At which pressure does the band gap of ScTaO4 (Pc) reach 5.39 eV, within 0.03 eV? Calculations with PBE0 in VASP answer this. The crystal structures had been relaxed with PBEsol before these calculations. The calculations can be done at 0, 3, 6 and 12 GPa only.

We start at 0 GPa. The result is 5.26 eV.

The search started from an extreme setting. That run gave a value that was too low. All remaining settings therefore lie on one side. The next choice was 3 GPa, which gave 5.38 eV. This is within the tolerance, and the search ends.